Using the unnamed code at the r2SCAN level, we looked for a crystal among 8 films that contain zinc whose ionisation energy is 7.4 eV, within 0.1 eV, one calculation at a time.

Previous calculations provide the band gap for every candidate, listed below.

| candidate | crystal structure | film | band gap (eV) |
|---|---|---|---|
| ZnAlPS(11-20) | – | 13 Å, P at the surface | 2.2 |
| ZnSiO3(11-20) | R-3 | 9.5 Å | 3.6 |
| Mg2ZnSi3N6(010) | Cm | 9.2 Å | 1.8 |
| ZnSnO3(001) | C2/m | 11.8 Å | 2.2 |
| MgZnBeP2(11-20) | – | 8 Å, Be at the surface | 1.7 |
| ZnGeN2(11-20) | R3m | 9.7 Å | 0.5 |
| ZnCdSeS(11-20) | R3m | 4.0 Å | 2.7 |
| MgZn2Te3(100) | Imm2 | 8.7 Å | 2.6 |

For films that contain zinc, earlier results show that a larger band gap mostly goes with a higher ionisation energy. The choice of candidate follows this.

1. First up is ZnAlPS(11-20): its ionisation energy comes out at 6.0 eV.
2. The value is too low, so the next candidate, ZnCdSeS(11-20), has a larger band gap (2.7 eV). It yields 6.2 eV.
3. Below the target, hence a larger band gap: ZnSiO3(11-20), with 3.6 eV, gives 7.4 eV.

This is the crystal sought, so the search ends here.